Among 9 films that contain antimony, the one with an electron affinity of 3.753 eV, within 0.040 eV, was sought. The electron affinity was calculated for one candidate at a time at the HSE06 level with VASP 6.6.1. The structures used here were obtained from a preceding relaxation with PBEsol. Below, the band gap known from earlier calculations is tabulated for each of the candidates.

```
candidate,crystal structure,film,band gap (eV)
GaInSbAs(11-20),P3m1,4.3 Å,2.16
Al3Sb2As(11-20),P3m1,4.2 Å,2.23
Sn2Sb2Te4Se(010),Cm,12.2 Å,0.51
Ga3SbAsP(11-20),P3m1,6.1 Å,0.77
Ga2InSb3(11-20),P3m1,8.8 Å,1.19
In3SbAs2(11-20),P3m1,4.4 Å,1.98
AlGa2Sb3(100),Imm2,4.3 Å,1.84
GaSb(10-10),wurtzite,14.9 Å,1.02
Sc2Sb2Te5Se(010),Cm,6.0 Å,0.94
```

For films that contain antimony, earlier results indicate that the electron affinity is mostly smaller when the band gap is larger. This relation was applied in selecting the candidates.

The first candidate was Sn2Sb2Te4Se(010), for which an electron affinity of 3.969 eV was obtained.

As the value was too high, Sc2Sb2Te5Se(010) was taken next because of its larger band gap of 0.94 eV. A value of 4.349 eV was obtained.

The result for Sc2Sb2Te5Se(010) moved away from the target, contrary to the rule of thumb, which indicates that the band gap is not the only factor. The search was nevertheless continued. Since the value exceeded the target, AlGa2Sb3(100), with a larger band gap of 1.84 eV, was calculated next, yielding 3.506 eV.

The result lay below the target. Accordingly, a candidate with a smaller band gap was selected, namely Ga2InSb3(11-20) (1.19 eV), which gave 3.761 eV.

This crystal matches the target of 3.753 eV within the tolerance and was accordingly taken as the result of the search.